We look for the biaxial strain in the (001) plane that brings the mean nearest-neighbour distance of MgHfZn4 (Pmma) to 2.7040 Å, within 0.0008 Å, using PBE calculations in VASP 6.6.1. Only the settings -0.75, 0, +0.75 and +1.5 % are available for calculation.

The first run, at 0 %, gives 2.7119 Å. The current value is too high. It is known that stretching a crystal usually moves its atoms apart, so the search shifts to -0.75 % and finds 2.7043 Å. This one is within the tolerance, and the search finishes.